The aim was to find the share of Ge replaced by Pb for which the lattice parameter a of GeO2 (rutile) equals 4.5632 Å within 0.0080 Å. All runs used r2SCAN in the unnamed plane-wave code. Calculations are available only at the following settings: 0, 6.25, 12.5 and 25 %.

The search started at 12.5 % with a result of 4.4954 Å. The value falls short of the target. To establish the direction of change, a second calculation was performed at 6.25 %, yielding 4.4497 Å.

A straight line through the last two runs reaches the target at about 21.8 %. The nearest available setting, 25 %, gives 4.5683 Å. The tolerance is thus satisfied, and the search terminates after three runs.

The complete set of runs is given in the following table, ordered as they were performed.

```
share replaced (%)   a (Å)
12.5                4.4954
6.25                4.4497
25                  4.5683
```